I look for the biaxial strain in the (010) plane at which the density of LaSO (Cmce) comes to 5.844 g/cm³, within 0.010 g/cm³, using PBEsol+D3(BJ) in SIESTA 5.4.2. I can give results for -3.6, -2.4, -1.2 and 0 % only, since these are the settings at which runs are possible.

My first run is at 0 % and yields 5.592 g/cm³. So far the result is too low, and stretching a crystal usually lowers its density. I therefore tried -2.4 % next and got 5.756 g/cm³. A linear estimate from the last two runs puts the target near -3.7 %, so I run at -3.6 %, the closest available setting. It gives 5.841 g/cm³. This is within the tolerance, so I stopped after three runs.

For reference, here are all of these runs in the order in which I carried them out.

| strain (%) | density (g/cm³) |
|---|---|
| 0 | 5.592 |
| -2.4 | 5.756 |
| -3.6 | 5.841 |